RuMo (WC type): biaxial strain in the (0001) plane needed for a given mean nearest-neighbour distance

The biaxial strain in the (0001) plane is sought at which the mean nearest-neighbour distance of RuMo (WC type) comes to 2.6888 Å, to within 0.0070 Å. Runs use PBEsol with VASP 6.6.1. The entries for this crystal cover -3.6, -2.4, -1.2 and 0 % and no other settings.

At -1.2 %, the starting point, the result is 2.7068 Å.

The last result is too high. As stretching a crystal usually moves its atoms apart, the next candidate is -3.6 %, whose run gives 2.6410 Å.

By linear estimate from the last two runs, the target lies near -1.9 %. The run at -2.4 %, the closest setting available, gives 2.6739 Å.

The target of 2.6888 Å lies between the results for -2.4 % and -1.2 %, which are neighbouring settings, but neither result is within the tolerance. The closest is -2.4 %, with 2.6739 Å. A straight line between the two results reaches the target at about -1.9 %.